For Ge5Sn3 (P3m1), we search for the pressure that brings the lattice parameter c to 13.926 Å, allowing a deviation of 0.010 Å. All runs use r2SCAN in VASP 6.6.1. Only the following settings are available for runs: 0, 0.5, 1 and 2 GPa.

The first run, at 0 GPa, gives 14.032 Å. At this stage the value is too high. Physics helps with the next step: pressure usually shortens the lattice parameters. We therefore choose 0.5 GPa, which gives 13.996 Å.

If the value changes linearly, the target lies at about 1.47 GPa. So we take 1 GPa, the nearest setting, and find 13.961 Å. Not far enough yet. The next setting along the same direction is 2 GPa, and it gives 13.896 Å. Between 1 GPa and 2 GPa, which are adjacent settings, the result crosses the target of 13.926 Å. Neither of them is within the tolerance, however. Of the two, 2 GPa comes closest with 13.896 Å. Drawing a straight line between the two results, we would expect the target at about 1.54 GPa.